# Selecting from films that contain magnesium by surface energy

We look among 13 films that contain magnesium for one whose surface energy equals 0.4 J/m² to within 0.1 J/m². Each candidate in turn receives an r2SCAN calculation in the unnamed plane-wave code. Earlier calculations give the mean nearest-neighbour distance of each candidate, as the following table lists.

| candidate | crystal structure | film | mean nearest-neighbour distance (Å) |
|---|---|---|---|
| Mg5Zn2O7(100) | C2/m | 9.4 Å | 2.036 |
| MgTaNbO6(101) | P-42_1m | 8.4 Å | 1.896 |
| Mg2SnS3(10-10) | P-3m1 | 13.1 Å | 2.496 |
| MgMoN2(11-20) | P6_3/mmc | 4.3 Å | 1.919 |
| Mg2InCuS4(100) | I-42m | 14.0 Å | 2.382 |
| MgZnSe2(11-20) | R3m | 16.6 Å | 2.460 |
| MgSiP2(110) | I-42d | 16.2 Å | 2.300 |
| MgCdO2(10-10) | R-3m | 4.5 Å | 1.999 |
| Mg2CdSe3(010) | Cc | 12.7 Å | 2.550 |
| Mg4VO5(001) | I4/m | 4.2 Å | 2.085 |
| Mg2SnO4(100) | Pbam | 5.2 Å | 1.949 |
| MgGeP2(010) | Pna2_1 | 4.1 Å | 2.279 |
| YMgAg(10-10) | P-62m | 19.6 Å | 2.913 |

The choice of the next candidate follows a trend seen in earlier results for films that contain magnesium: a larger mean nearest-neighbour distance mostly comes with a lower surface energy. We begin with Mg2InCuS4(100), which gives 1.2 J/m². The value lies above the target. We therefore choose Mg2CdSe3(010), with a larger mean nearest-neighbour distance of 2.550 Å, and obtain 0.5 J/m². This crystal matches the target 0.4 J/m² and ends the search after two runs.